# SnO2 (rutile): determination of the biaxial strain in the (001) plane required for a specified minimum direct gap

The task is to find the biaxial strain in the (001) plane at which the minimum direct gap of SnO2 (rutile) reaches 1.04 eV, to within 0.01 eV. Calculations with PBEsol+SOC in VASP 6.6.1 are used to answer it. Before these calculations, all structures had been relaxed using PBEsol. Runs are limited to -1.5, -1, -0.5 and 0 %, and no intermediate settings are available.

At 0 % the result is 0.91 eV.

The initial run was made at a limit of the range, and its value is below the target. With only one side left to explore, the next run is -1 %. The result is 1.00 eV.

On a linear estimate the target lies at roughly -1.44 %, so the next run was at -1.5 %. It gives 1.04 eV.

That lies within tolerance, and no further runs are needed.